This exercise looks for an effective electron mass of 0.084 mₑ, within 0.010 mₑ, among 14 crystals that contain cadmium. Candidates are run one after the other with PBE in VASP 6.6.1. Earlier calculations give the band gap for every candidate. These values are collected in the following table.

| candidate | band gap (eV) |
|---|---|
| MgCdGe2O6 (R3) | 2.3 |
| BeCd2SeS2 (Imm2) | 1.2 |
| Cd2TeS (Cm) | 0.4 |
| BeCd3SeS3 (P3m1) | 1.0 |
| MgZnCd3Te4Se (C222) | 0.9 |
| Al2CdGeO6 (R3) | 2.5 |
| HfTiCd2O6 (R3) | 2.2 |
| HfZnCdGeO6 (R3) | 2.3 |
| Cd8Te3Se2S3 (Pm) | 0.4 |
| MnCd3S4 (Amm2) | 0.5 |
| Zn2Cd3SeS4 (R3m) | 0.6 |
| Cd2SeSO8 (C2/m) | 2.0 |
| Mg6CdTe5Se2 (R3m) | 1.3 |
| Cd3Br3ClF2 (Fmm2) | 1.9 |

Earlier results for crystals that contain cadmium show that those with a larger band gap mostly have a larger effective electron mass. This guides the choice of the next candidate.

Starting with Al2CdGeO6, we get 0.283 mₑ. The result exceeds the target. We pick a crystal with a smaller band gap, BeCd2SeS2 at 1.2 eV, and obtain 0.161 mₑ. The value is too high. MgZnCd3Te4Se, with a smaller band gap of 0.9 eV, comes next and gives 0.086 mₑ. This crystal is the one that was looked for, and the search ends.